In this exercise, the bulk modulus of 12 crystals of two elements is calculated one candidate at a time, using SevenNet-0 in SevenNet, until one comes within 9.0 GPa of 190.7 GPa.

For each candidate the volume per atom is known from earlier work, and the values are shown below.

| candidate | structure | volume per atom (Å³) |
|---|---|---|
| V3Cu2 | I4/mmm | 13.0 |
| NaBi | P4/mmm | 29.2 |
| SrS2 | I4/mcm | 24.4 |
| ZnTe | wurtzite | 29.6 |
| Mo5B6 | Cmmm | 10.1 |
| NiPd3 | Cu3Au type | 14.4 |
| ZrZn2 | cubic Laves | 17.0 |
| NbN | WC type | 11.1 |
| Ge3As4 | P6_3 | 27.9 |
| Co3Pd2 | C2/m | 13.0 |
| FeNi3 | Cu3Au type | 11.0 |
| Co3Rh | Cu3Au type | 11.6 |

To guide the choice, we rely on earlier results for crystals of two elements: where the volume per atom is larger, the bulk modulus is mostly lower.

Our first candidate, Ge3As4, gives 42.2 GPa. To bring the value up, we pick a crystal with a smaller volume per atom: NiPd3, at 14.4 Å³. This gives 191.4 GPa. This crystal meets the requirement, so no further candidates need to be checked.